## Search among crystals of space group P2_1/c for a specified value of the energy of the first bright exciton

Among 9 crystals of space group P2_1/c, the one with an energy of the first bright exciton of 5.34 eV, within 0.09 eV, is sought. The energy of the first bright exciton is calculated for one candidate at a time with HSE06+BSE in VASP. The geometries were not relaxed in these calculations but had been optimized earlier with HSE06+D3.

Values of refractive index at 589 nm with excitons from earlier calculations are given below for all candidates.

<table>
<tr><th>candidate</th><th>refractive index at 589 nm, with excitons</th></tr>
<tr><td>H3CF</td><td>1.452</td></tr>
<tr><td>H4CSN2</td><td>1.796</td></tr>
<tr><td>SiH3F</td><td>1.596</td></tr>
<tr><td>CdH6C2</td><td>1.978</td></tr>
<tr><td>H4CN2O</td><td>1.635</td></tr>
<tr><td>TeH4CN2</td><td>1.989</td></tr>
<tr><td>GeH3F</td><td>1.668</td></tr>
<tr><td>HgH6C2</td><td>1.915</td></tr>
<tr><td>H4C5</td><td>1.965</td></tr>
</table>

Earlier results for crystals of space group P2_1/c show that those with a higher refractive index at 589 nm with excitons mostly have a lower energy of the first bright exciton. This was used to guide the choice of candidates. For H3CF, the first candidate, the energy of the first bright exciton is calculated to be 7.31 eV. Since the value is too high, the search moves to a higher refractive index at 589 nm with excitons. For H4CSN2, with 1.796, 4.66 eV is obtained. A straight line through the last two results places the target at a refractive index at 589 nm with excitons of about 1.708. Of the remaining candidates, GeH3F (1.668) comes closest and gives 5.40 eV. This crystal is thus the one sought, and no further candidates were calculated. In total, three runs were made.